The target here is a band gap of 1.64 eV for ZnSe (zinc blende), accepted within 0.01 eV. Runs at different values of the thickness of a film with (110) faces are calculated with PBE in VASP until one meets it. Only the settings 6.1, 8.1, 10.1 and 12.2 Å can be computed.

Starting at 6.1 Å, the calculation returns 1.91 eV. With the first run at the edge of the available settings already too high, the search can only continue in one direction. It proceeds to 10.1 Å, where the result is 1.71 eV. The change was in the right direction but too small. Moving further, to 12.2 Å, gives 1.64 eV. This result is within the tolerance, so the search ends here.

Each run mentioned above is summarised in the table that follows, in the order it was made.

| thickness (Å) | band gap (eV) |
|---|---|
| 6.1 | 1.91 |
| 10.1 | 1.71 |
| 12.2 | 1.64 |